Among 12 crystals of three elements, we want one with a maximum zone-centre phonon frequency without LO shift of 277 cm⁻¹, give or take 20 cm⁻¹. The calculations use r2SCAN in the unnamed code and treat one candidate per run.

Earlier calculations have already provided the mean nearest-neighbour distance of these candidates. They are listed here.

```
candidate	mean nearest-neighbour distance (Å)
Ir4SiGe3 (R3)	2.521
AlIr2W (P4/mmm)	2.627
Ta4SiC3 (P6_3/mmc)	2.262
SiSnC2 (P3m1)	1.954
BaW2O6 (C2/m)	1.987
CaSeO4 (I4_1/a)	1.781
Sc3Al5N8 (Pm)	1.924
YTaO4 (P2/c)	1.974
InPS4 (I-4)	2.124
AlGaO3 (R3c)	1.879
CdCO3 (R-3c)	1.489
TaRuGe (P-6m2)	2.594
```

For crystals of three elements, earlier results suggest that the maximum zone-centre phonon frequency without LO shift is mostly lower when the mean nearest-neighbour distance is larger. The choice of candidates follows this trend.

We start with YTaO4, which gives 815 cm⁻¹.

Too high, so we choose a larger mean nearest-neighbour distance. The next candidate is TaRuGe (2.594 Å), which gives 274 cm⁻¹.

That settles it after two runs: this crystal is the one we were looking for.